There are 14 crystals of space group P3m1. We need one with a transverse speed of sound of 3.388 km/s within 0.100 km/s. Each candidate is run separately with PBEsol in VASP 6.6.1.

The mean atomic mass of each candidate is already known:

\begin{tabular}{lr}
\hline
candidate & mean atomic mass (u) \\
\hline
Hf2WCN2 & 96.81 \\
Zn4TeS3 & 60.66 \\
Mg3Se2S & 43.82 \\
BeCd3TeSe3 & 88.84 \\
AlIn3SbAs3 & 89.75 \\
Si11Ge & 31.80 \\
In2SbAs & 106.58 \\
Hg4TeS3 & 128.27 \\
AlBPN & 20.69 \\
Zn3Te2Se & 88.39 \\
Cd4TeS3 & 84.18 \\
AlIn2Sb2P & 88.52 \\
In2AuPd2 & 127.89 \\
ZrSiC2 & 35.83 \\
\hline
\end{tabular}

Guide for the choice: among crystals of space group P3m1, a higher mean atomic mass has mostly come with a lower transverse speed of sound in earlier results.

We start with AlIn3SbAs3. Result: 2.167 km/s.

The result is below target. We move to a lower mean atomic mass and pick Zn4TeS3 (60.66 u). Result: 2.515 km/s.

Too low. We choose ZrSiC2, with a lower mean atomic mass of 35.83 u. It gives 3.394 km/s.

This crystal fits the target 3.388 km/s. The search ends here, after three runs.